## Target bulk modulus: a search across crystals that contain lead

The aim of this search is a bulk modulus of 33 GPa within 2 GPa among 10 crystals that contain lead. The bulk modulus of each candidate was calculated individually with r2SCAN in GPAW 26.7.0.

For reference, the candidates and their formation energy, known from earlier calculations, are:

```
candidate          structure  formation energy (eV/atom)
TlPbI3      cubic perovskite                     −0.7549
NaPb                  P4/mmm                     −0.2297
CaPb3             Cu3Au type                     −0.4152
Rb2PbCl6               Fm-3m                     −1.5760
KPbCl3      cubic perovskite                     −1.6362
CsPbI3      cubic perovskite                     −1.3182
BaSrPb4                 P2/m                     −0.6010
Ga2CdPbAs4             I-42m                     −0.2412
Pb4SeS3                 Pmmm                     −0.6766
Rh3Pb2Te2               R-3m                     −0.2591
```

Among crystals that contain lead, a higher formation energy has mostly gone with a higher bulk modulus in earlier results, and I chose candidates accordingly.

Starting with Rh3Pb2Te2, I obtain 79 GPa.

Because this is too high, I picked CsPbI3 next, with a lower formation energy (−1.3182 eV/atom). The calculation yields 17 GPa.

To raise the result, I turned to TlPbI3, which has a higher formation energy of −0.7549 eV/atom. Its result is 18 GPa.

The value is below the target. Moving to a higher formation energy, I calculated CaPb3, whose formation energy is −0.4152 eV/atom, and found 42 GPa.

Linearly, the last two results suggest a formation energy of roughly −0.5426 eV/atom. The nearest remaining candidate, BaSrPb4 (−0.6010 eV/atom), gives 34 GPa.

With this result, the crystal meets the target value 33 GPa, and no further candidates were needed.